At which biaxial strain in the (111) plane does the Fermi velocity of LiMg2Pt (Heusler) come to 8.26 ×10⁵ m/s, within 0.01 ×10⁵ m/s? Calculations with PBE in VASP 6.6.1 give the answer. Calculations are available only at the following settings: -1, 0, +1 and +2 %.

A first calculation at 0 % yields 8.22 ×10⁵ m/s. That is too low, and one run alone does not show which way to go, so a second run is made at −1 %. It gives 8.26 ×10⁵ m/s. This meets the target within the tolerance. In total the search took two runs.